The volume per atom of NbFeSb (half-Heusler) is to be brought to 15.57 Å³, within 0.07 Å³, by adjusting the share of Nb replaced by V. All runs use PET-OMAD-S in UPET. The admissible settings are limited to 0, 25, 50, 75 and 100 %.

The run at 0 % returns 17.05 Å³.

An extreme setting was used for the first run, and the resulting value exceeded the target. The remaining settings all lie on one side of it. Of these, 25 % came next and gave 16.71 Å³.

Because the previous step fell short, the search proceeds further, to 75 %. The value obtained is 16.04 Å³.

The last step went in the right direction but not far enough, so 100 % is tried next. It gives 15.61 Å³.

The value is sufficiently close to the target of 15.57 Å³, and the search is complete after four runs.